The task is to find the biaxial strain in its plane at which W2MoTe2Se3S (single layer) has a minimum direct gap of 1.97 eV, within 0.01 eV, using HSE06@PBE in GPAW. These calculations use structures previously relaxed with PBE. Calculations are available only at -1.5, -0.75, 0, +0.75 and +1.5 %.

At 0 %, the first run gives 1.88 eV. This is too low, and one run does not show which way to go, so a second run follows at -1.5 %. It gives 1.97 eV. That is close enough to 1.97 eV. The search needed two runs in all.